### Tuning the mean nearest-neighbour distance of SnSiO4 (Pmmm) by varying the pressure

In this example, the pressure is sought at which the mean nearest-neighbour distance of SnSiO4 (Pmmm) reaches 1.857 Å, within 0.002 Å. The question is answered by calculations with PBEsol in Quantum ESPRESSO. The choice of settings is limited, since a run can be set up only at 0, 5, 10 and 20 GPa.

First, the calculation is run at 0 GPa, giving 1.878 Å.

So far the result is too high. It is known that pressure usually brings the atoms closer together. Accordingly, 5 GPa is tried next, and 1.865 Å is obtained.

If a straight line is drawn through the last two results, the target is reached at about 8.1 GPa. The run is made at the nearest available setting, 10 GPa, and gives 1.853 Å.

Settings 5 GPa and 10 GPa are neighbours, and their results enclose the target, 1.857 Å. Neither of them is close enough, so the search ends without a match. The best result, 1.853 Å, is given by 10 GPa. By linear interpolation, the target would be reached at about 8.3 GPa.